This search looks for the strain along [100] under uniaxial stress that gives Sn4Se5S3 (Cm) a transverse strain of −0.11 % ± 0.02 %. The runs are made with PBE in the unnamed plane-wave code. The available settings are limited to -1, -0.5, +0.5 and +1 %.

A first calculation at −1 % yields 0.22 %. So far the value is too high. It is known that a crystal that is stretched in one direction usually shrinks across it. This points to +0.5 % as the next setting. The result is −0.11 %. This is within the tolerance of the target. The search ends with two runs in total.